# The minimum direct gap of LiPbIO (C2/m) as a function of thickness of a film with (010) faces, and where it hits the target

The aim is to find the thickness of a film with (010) faces at which LiPbIO (C2/m) has a minimum direct gap of 2.649 eV, to within 0.020 eV. The runs use PBE in Quantum ESPRESSO. Only the settings 4.1, 6.1, 8.1 and 10.1 Å are available, so the search is limited to these values.

At 4.1 Å, the first result is 3.078 eV. The value from the first run, made at the extreme setting, is too high. With only one direction left, we take 6.1 Å next. The result is 2.837 eV.

The step helped but was too small. A run further along, at 8.1 Å, gives 2.733 eV. The value moved toward the target without reaching it, so we continue to 10.1 Å and get 2.635 eV. The result matches the target within the tolerance, so we stop here.